Our task is to find the biaxial strain in the (001) plane at which Fe2Ni (I4/mmm) has a mean nearest-neighbour distance of 2.387 Å, within 0.002 Å. We shall do this by running LDA calculations in VASP 6.6.1. You cannot pick any setting you like, though. A run can be carried out at -1.5, -1, -0.5 and 0 % only.

We begin at 0 %, which gives 2.399 Å. With the value currently too high, we can use the fact that stretching a crystal usually moves its atoms apart. This points us to −0.5 %, which gives 2.387 Å. This lies within the tolerance, so the search is finished after two runs.